**Search among crystals of space group Pm for a wanted Young's modulus**

We searched 10 crystals of space group Pm for one with a Young's modulus of 181 GPa, within 6 GPa, calculating the Young's modulus of each candidate in turn with MACE-MPA-0 in MACE.

For each candidate, the volume per atom was available from previous calculations. These values are listed here.

| candidate | volume per atom (Å³) |
|---|---|
| ZrHf2NiSi4 | 16.239 |
| PdPtRu2Si4 | 14.411 |
| SiGeSn2 | 28.185 |
| FeCoNi2B4 | 7.859 |
| Ti3PdSi4 | 14.761 |
| Ti3CoSi4 | 13.882 |
| Ti3Ta2WSi2 | 15.838 |
| Mn2Fe2CoNiPt2 | 12.996 |
| YSc4In3N8 | 12.435 |
| Hf2NbNiSi4 | 15.440 |

The choice of the next candidate followed earlier results for crystals of space group Pm, in which a larger volume per atom was mostly accompanied by a lower Young's modulus.

We started with YSc4In3N8, which gave 267 GPa.

The result was above the target, and we moved to a larger volume per atom with ZrHf2NiSi4 (16.239 Å³), which gave 154 GPa.

Drawing a straight line through the last two results gave a volume per atom of about 15.330 Å³ for the target. We chose Hf2NbNiSi4, whose volume per atom of 15.440 Å³ was nearest among those left, and obtained 179 GPa.

That result matched 181 GPa within the tolerance, so the search stopped after three runs.